The share of Ga replaced by Al that gives Ga2TeS2 (I4_1md) a chosen density

This entry records a search for the share of Ga replaced by Al at which Ga2TeS2 (I4_1md) attains a density of 3.70 g/cm³ to within 0.05 g/cm³, using r2SCAN in the unnamed code. For this question the available runs cover 0, 25, 50, 75 and 100 % only.

A first calculation at 25 % returns 3.96 g/cm³.
Since the result is too high and one run cannot indicate the direction, 50 % is tried next, with the result 3.70 g/cm³.
This meets the target of 3.70 g/cm³ within the tolerance, and the search is complete.